We sought the biaxial strain in the (10-10) plane at which the volume per atom of ZnS (P6_3mc) reaches 19.881 Å³ within 0.020 Å³, using Stillinger-Weber calculations in LAMMPS. Calculations are available only at the following settings: -0.8, 0, +0.8 and +1.6 %.

The first run, at +1.6 %, gives 20.037 Å³. It is known that stretching a crystal usually gives it more volume. As the value so far was too high, the search moved to 0 %, where the result was 19.749 Å³. The straight line through the last two points meets the target at roughly +0.73 %. We therefore ran +0.8 %, the nearest available setting, and obtained 19.886 Å³. This lies within the tolerance of the target value, and the search therefore stops here.